**A screen of crystals of the NiAs type by volume per atom**

Which of 8 crystals of the NiAs type has a volume per atom of 13.0 Å³, within 0.4 Å³? This is answered by calculating the volume per atom of one candidate at a time, with LDA in VASP. The following table shows the mean atomic mass of all candidates, known in advance.

| candidate | mean atomic mass (u) |
|---|---|
| CaO | 28 |
| CuF | 41 |
| InCu | 89 |
| MgO | 20 |
| SrO | 52 |
| KI | 83 |
| BN | 12 |
| BaO | 77 |

The choice of candidates is guided by earlier results for crystals of the NiAs type. In these, a higher mean atomic mass has mostly come with a larger volume per atom.

The search starts with KI, whose volume per atom turns out to be 39.9 Å³.

That is above the target. The next candidate therefore has a lower mean atomic mass: BN, at 12 u, which gives 5.2 Å³.

By a linear estimate from the last two results, the target corresponds to a mean atomic mass near 28 u. The closest remaining candidate is CaO (28 u), which yields 13.2 Å³.

This is the crystal that was looked for, found after three runs.